One by one, 13 crystals of three elements are calculated with B3LYP in VASP, with the goal of finding a band gap of 1.033 eV within 0.200 eV. The structures used here had previously been relaxed with r2SCAN.

We start from the mean atomic mass of the candidates, which is known and listed here.

```
candidate,structure,mean atomic mass (u)
Ge3SnSe4,C2/m,81.56
HfSiC2,Pmc2_1,57.65
ScInN2,Cm,46.95
KGaF4,I-4m2,30.80
Si2GeO6,C2/c,24.98
Sc2Ge2O7,C2/m,31.56
Nb2MoO8,Cmm2,37.25
LaY3N4,Pm-3m,57.71
SiGeO4,P2_1,27.45
Si3GeC4,P-43m,25.62
HgCdTe2,Pmc2_1,142.05
Ba4Ti3O10,Cmce,50.17
Mg4CdO5,I-4m2,28.96
```

Earlier results give a useful pointer here: among crystals of three elements, those with a higher mean atomic mass tend, in most cases, to have a smaller band gap.

1. The first candidate is Si3GeC4, and its band gap comes out as 3.148 eV.
2. Being above the target, this result leads us to Ba4Ti3O10, which has a higher mean atomic mass of 50.17 u. The calculation returns 3.642 eV.
3. Against the guiding tendency, Ba4Ti3O10 ends up further from the target, a reminder that the mean atomic mass is not all that counts. We carry on. Since the value is too high, we move to a crystal with a higher mean atomic mass, namely Ge3SnSe4 at 81.56 u. Its result is 0.212 eV.
4. That falls short of the target, which points to a lower mean atomic mass. The next candidate is LaY3N4 (57.71 u), and it yields 1.206 eV.

Since this result falls within the tolerance, this is the crystal that was sought, found after four runs.